## Selecting one of the crystals of three elements by its mean nearest-neighbour distance

Which of 12 crystals of three elements has a mean nearest-neighbour distance of 2.674 Å, within 0.030 Å? The mean nearest-neighbour distance is calculated for one candidate at a time, with r2SCAN in the unnamed code. The mean atomic mass of each candidate is already known. It is listed below.

```
candidate  structure  mean atomic mass (u)
MgHgTe2        I-42d                   120
NbAl2Ni        I-4m2                    51
MgZn5Se6        Pmm2                    69
LiY6Al         P-6m2                    71
VWC2           P-3m1                    65
Ta3NbB4        Pm-3m                    85
ZnSiP2        Pmn2_1                    39
Ta2GaMo      Heusler                   132
TbCuAs2       P4/nmm                    93
ZrHfO4          C2/m                    56
Fe4CoNi3         R3m                    57
NiCu2Ag        F-43m                    73
```

The search was guided by earlier results for crystals of three elements. In these, the mean nearest-neighbour distance is mostly larger where the mean atomic mass is higher.

Ta3NbB4 is calculated first. Its mean nearest-neighbour distance comes out as 2.295 Å. The value is too low. The search moves to a higher mean atomic mass. MgHgTe2, with 120 u, gives 2.809 Å. This exceeds the target. TbCuAs2 is chosen next, since its mean atomic mass of 93 u is lower. The result is 2.673 Å. This crystal is therefore the one sought.